Problem: which of 13 crystals that contain hafnium has a Debye temperature of 478 K, within 9 K? The Debye temperature is calculated with PET-OMAD-S+D3(BJ) in UPET, one candidate at a time. For all candidates, the mean atomic mass is given below:

| candidate | structure | mean atomic mass (u) |
|---|---|---|
| Hf3Ge3N8 | P-6 | 62 |
| Hf5GeN8 | Pm | 77 |
| Hf3Si3N8 | C2 | 52 |
| Hf2SiN4 | I-42d | 63 |
| HfSe2 | Pa-3 | 112 |
| HfSiC2 | P6_3mc | 58 |
| BaHfS3 | P4mm | 82 |
| Zr3HfSi4Se4 | I4mm | 73 |
| ZrHfSi2Se2 | Imma | 81 |
| HfRhAs | half-Heusler | 119 |
| ZrHfPb2S6 | Pmc2_1 | 88 |
| Zr3HfPb4S12 | Pm | 83 |
| ZrHf3Si4Se4 | I4mm | 88 |

Since earlier results for crystals that contain hafnium mostly pair a higher mean atomic mass with a lower Debye temperature, this trend directs the search. For Zr3HfPb4S12, the first candidate, the calculation gives 249 K. To bring the value up, Hf3Si3N8 is taken next, since its mean atomic mass is lower (52 u). The result is 472 K. Match found. The search is complete after two runs.